**Finding the biaxial strain in the (001) plane that gives CoNi2RuSi8 (Cmmm) the wanted volume per atom**

At which biaxial strain in the (001) plane does the volume per atom of CoNi2RuSi8 (Cmmm) reach 13.362 Å³, within 0.020 Å³? To answer this, we ran r2SCAN calculations in VASP 6.6.1. Keep in mind that results exist only at 0, +0.75, +1.5 and +2.25 %.

We start at 0 %, which gives 13.253 Å³.

So far the result is too low. We know that stretching a crystal usually gives it more volume, so the search moves to +0.75 %. That run gives 13.361 Å³. This lands within the tolerance around the target of 13.362 Å³, so no further runs are needed.